Target mean nearest-neighbour distance for Co2SiGe (P2_1) and the biaxial strain in the (001) plane that yields it

Search for Co2SiGe (P2_1): at what biaxial strain in the (001) plane is the mean nearest-neighbour distance equal to 2.3304 Å, within 0.0004 Å? Each run is a PBEsol calculation in GPAW. Runs are available only at -1, -0.5, 0, +0.5 and +1 %.

At 0 %, the first run gives 2.3272 Å.

The value so far is too low. Since stretching a crystal usually moves its atoms apart, the next setting is +1 %. It gives 2.3304 Å.

This meets the target of 2.3304 Å. No further runs.